At which biaxial strain in the (11-20) plane does the density of CoRh (WC type) reach 10.211 g/cm³, within 0.010 g/cm³? Calculations with MACE-MPA-0 in MACE answer this. Values are available at 0, +0.5, +1 and +1.5 %. Other settings have no entries.

The search begins at 0 %, with a result of 10.421 g/cm³. So far the result is too high. We know that stretching a crystal usually lowers its density. This points to +0.5 %, which gives 10.354 g/cm³.

A straight line through the last two runs reaches the target at about +1.57 %. The nearest available setting is +1.5 %. It gives 10.214 g/cm³. This is close enough to 10.211 g/cm³. The search is complete.